Using PBEsol in VASP 6.6.1, the biaxial strain in the (0001) plane is varied until the density of Li2TaNbO6 (R-3) lies within 0.02 g/cm³ of 5.92 g/cm³. Only the settings 0, +1.5, +3 and +4.5 % were available for the runs.

A first run is made at +3 % and gives 5.80 g/cm³.

The value so far is too low. Since stretching a crystal usually lowers its density, the next setting is +1.5 %, which gives 5.91 g/cm³.

This is within the tolerance, and the search ends after two runs.